Target: an effective electron mass of 0.043 mₑ for GaP (zinc blende), within 0.007 mₑ. The setting varied is share of Ga replaced by In, and the effective electron mass is calculated with PBEsol using Quantum ESPRESSO. Only the following settings can be checked: 0, 25, 50, 75 and 100 %.

The first run, at 50 %, gives 0.080 mₑ. A second point is needed to find the direction, as the value is too high. At 25 % it is 0.119 mₑ. A straight line through the last two runs reaches the target at about 74 %. The nearest available setting is 75 %, which gives 0.062 mₑ. The next setting comes from a straight line through the last two runs, which hits the target at roughly 92 %. Nearest available is 100 %, with 0.045 mₑ. This lies within tolerance of the target of 0.043 mₑ, and the search ends after four runs.